Selecting among crystals of space group I4/mmm that contain hydrogen by their refractive index

Our target is a refractive index of 2.177, within 0.020, among 9 crystals of space group I4/mmm that contain hydrogen. Candidates are calculated one at a time with PBEsol in VASP 6.6.1. We start from the minimum direct gap values of the candidates, which earlier calculations have already provided.

```
candidate,minimum direct gap (eV)
K2CdH4,2.656
K2PtH4,2.641
K2CaH4,3.282
Li2PdH4,1.990
Mg3H2Cl4,3.743
K2ZnH4,2.530
K2MgH4,3.716
K2MgH2F2,4.659
K2PdH4,2.623
```

For crystals of space group I4/mmm that contain hydrogen, earlier results indicate that the refractive index is mostly lower where the minimum direct gap is larger. We rely on this when choosing candidates.

The first candidate is K2MgH2F2, with a refractive index of 1.588.

The result falls short of the target, which points to a smaller minimum direct gap. We therefore take K2CdH4 (2.656 eV) and obtain 2.154.

A straight line through the last two results puts the target at a minimum direct gap of about 2.575 eV. Of the candidates left, K2ZnH4 comes nearest, with 2.530 eV, and it gives 2.175.

This is within the tolerance of the target value, so this crystal is the one we were looking for, found after three runs.